Which of 14 crystals of two elements has an elastic constant C11 of 108 GPa, within 10 GPa? We calculate the elastic constant C11 for one candidate at a time, with PET-OMat-S in UPET 0.3.1.

Each candidate's volume per atom is known from earlier calculations and is shown below.

```
candidate,volume per atom (Å³)
AlCu8 (I4/mmm),12.056
HfGa4 (Im-3m),24.261
MnRu3 (R-3m),14.033
SiSn (P-6m2),27.916
Co3Ag (P-6m2),12.698
AlN (wurtzite),10.633
Zr5Sn3 (P6_3/mcm),22.877
In2Ni (P4/mmm),20.196
Ti3W5 (R32),16.367
Cu5W (P6_322),12.692
Si3P4 (P6_3/m),21.776
CaAg (CsCl type),25.755
Mn3Si (Cu3Au type),11.661
BaMg4 (I4/mmm),31.944
```

For crystals of two elements, earlier results suggest that the elastic constant C11 is mostly lower when the volume per atom is larger. We let this guide the search.

Candidate one is Co3Ag, and its elastic constant C11 is 252 GPa. That is too high, so the next crystal should have a larger volume per atom: Si3P4, with 21.776 Å³. It gives 114 GPa. That is close enough to the target of 108 GPa, so this crystal is the answer.